A computational search of crystals of space group P-43m that contain arsenic for a specified formation energy

Which of 8 crystals of space group P-43m that contain arsenic has a formation energy of -0.408 eV/atom, within 0.010 eV/atom? We calculate the formation energy one candidate at a time with LAK in VASP 6.6.1.

Below, each candidate is given with its mean nearest-neighbour distance from prior calculations.

```
candidate  mean nearest-neighbour distance (Å)
Al4SbAs3                                2.5264
Al4AsP3                                 2.3981
Ga4As3P                                 2.4490
In4SbAs3                                2.7280
Al4As3P                                 2.4334
Al4Sb3As                                2.6041
In4As3N                                 2.4354
In4As3P                                 2.6366
```

Among crystals of space group P-43m that contain arsenic, previous calculations indicate that those with a larger mean nearest-neighbour distance tend to have a higher formation energy. The search uses this trend.

We start with Al4AsP3, which gives -0.711 eV/atom.

Too low: the next candidate needs a larger mean nearest-neighbour distance. In4As3P, at 2.6366 Å, yields -0.455 eV/atom.

This is too low, so a crystal with a larger mean nearest-neighbour distance follows: In4SbAs3, with 2.7280 Å. It gives -0.402 eV/atom.

The search concludes with this crystal, which matches the target.